Which of 12 crystals of space group C2/m has a band gap of 1.963 eV, within 0.200 eV? The band gap is calculated with HSE06@PBE in GPAW, one candidate at a time. All crystal structures had first been relaxed with r2SCAN. Before starting, the mean atomic mass of each crystal is available, as follows.

```
candidate,mean atomic mass (u)
MgZn2SnO4,42.22
ZrHfSn2S8,63.63
SiGe2,57.78
Mg2Sb2O7,36.74
Y2Si2O7,31.45
ZrSi2GeO8,29.00
Pb4Te2SeS,149.38
HfWO5,63.19
Mg2As2O7,28.22
Mg2P2O7,20.23
InCdS2Br,74.25
C,12.01
```

Past results for crystals of space group C2/m: where the mean atomic mass is higher, the band gap is mostly smaller. Choosing candidates on that basis.

Started with Mg2P2O7. Its band gap comes out at 7.559 eV. Since the last result is too high, tried InCdS2Br (a higher mean atomic mass, 74.25 u) and got 2.247 eV. Going to a higher mean atomic mass because the value is too high: Pb4Te2SeS, mean atomic mass 149.38 u, result 0.923 eV. Nothing found after three runs. The results and the guiding rule place the wanted mean atomic mass between 74.25 u and 149.38 u. No candidate left untried lies there. Nearest was InCdS2Br, with 2.247 eV.